# Search over pressure for a target c-axis product of resistivity and mean free path in Zr (hcp)

Using the unnamed code with PBEsol, we look for the pressure at which the c-axis product of resistivity and mean free path of Zr (hcp) comes to 8.9 ×10⁻¹⁶ Ω m², to within 0.1 ×10⁻¹⁶ Ω m². At settings other than 0, 2, 4 and 6 GPa, no runs can be done.

A first calculation at 0 GPa returns 9.4 ×10⁻¹⁶ Ω m². With the first run at a limit of the range and its value too high, the remaining choices all lie on one side. The run at 2 GPa yields 9.2 ×10⁻¹⁶ Ω m². Moving further in the same direction, a run at 4 GPa yields 8.9 ×10⁻¹⁶ Ω m². This falls within the tolerance, so the search for 8.9 ×10⁻¹⁶ Ω m² ends with three runs.

All runs described above are listed below in the order in which they were made.

| pressure (GPa) | c-axis product of resistivity and mean free path (×10⁻¹⁶ Ω m²) |
|---|---|
| 0 | 9.4 |
| 2 | 9.2 |
| 4 | 8.9 |